Which of the crystals of space group Pmn2_1 has the minimum direct gap we want

I used PBE in CP2K 2026.2 to find which of 8 crystals of space group Pmn2_1 reaches a minimum direct gap of 2.1 eV. The tolerance was 0.1 eV, and each run covered one candidate. The crystal structures had been relaxed beforehand with rev-vdW-DF2, a different method from the one used here.

This table lists the known mean atomic mass of every candidate.

```
candidate  mean atomic mass (u)
SnPbTe2                  145.28
GeSnSe2                   87.32
GeSnO2                    55.83
PbSnS2                    97.51
GeSnS2                    63.86
SnPbO2                    89.48
SnPbSe2                  120.96
Sn2AsBr                   98.06
```

Earlier results tell us something about crystals of space group Pmn2_1. When the mean atomic mass is higher, the minimum direct gap is mostly smaller. I relied on that.

SnPbTe2 came first. Its minimum direct gap is 0.3 eV. That is too low. So the next candidate has a lower mean atomic mass: GeSnO2, at 55.83 u. It gives 2.1 eV. That matches the target of 2.1 eV. The search ends with this crystal, after two runs.